Exercise: screening films that contain germanium by ionisation energy

Among 12 films that contain germanium, one with an ionisation energy of 9.62 eV, within 0.10 eV, is to be found. Candidates are calculated one by one with HSE06@PBE in GPAW 26.7.0. These calculations start from structures that had already been relaxed with LDA. Earlier calculations give the band gap of each candidate, listed in the table below.

| candidate | crystal structure | film | band gap (eV) |
|---|---|---|---|
| SiGeN2O(100) | P2_1 | 9.5 Å | 4.58 |
| GeO2(0001) | P3_221 | 11.3 Å | 4.93 |
| Ge3N4(0001) | P6_3/m | 7.7 Å | 2.03 |
| ZnGeN2(100) | Pna2_1 | 8.1 Å | 2.32 |
| SiGe4(100) | C2/m | 5.7 Å, H-capped | 2.38 |
| Ge5Te4S(010) | Cm | 4.1 Å | 0.85 |
| Ge2SiN4(010) | P2_1/m | 7.5 Å | 2.22 |
| SiGe3(10-10) | P6_3mc | 10.2 Å, H-capped | 1.46 |
| MgGeN2(100) | Pna2_1 | 13.7 Å | 2.77 |
| Si2Ge3Sn(010) | Imm2 | 12.0 Å, H-capped | 1.19 |
| SiGeSnN4(010) | P2_1/m | 6.2 Å | 1.81 |
| MgGeO3(11-20) | R-3 | 9.8 Å | 4.53 |

We can be guided by a trend seen before in films that contain germanium: those with a larger band gap mostly have a higher ionisation energy.

1. The first candidate is Si2Ge3Sn(010), and its ionisation energy comes out as 4.46 eV.
2. Since the value is too low, we look for a larger band gap. GeO2(0001), at 4.93 eV, gives 9.59 eV.

That matches the target of 9.62 eV, and the search is complete.